### Finding the share of F replaced by O that gives MgF2 (rutile) the lattice parameter c we want

We run MACE with MACE-MPA-0 on MgF2 (rutile) and change the share of F replaced by O until the lattice parameter c lands on 3.1099 Å, within 0.0010 Å. The settings we can actually compute are 0, 3.12, 6.25 and 12.5 %, and that is the full list.

We start at 0 % and get 3.1013 Å. Starting at an end of the range, we get a value that is too low. That leaves one direction to search in. 6.25 % comes next and gives 3.1106 Å. That is within the tolerance, so we stop here after two runs. An interpolation between the runs gives about 5.78 % for exactly 3.1099 Å.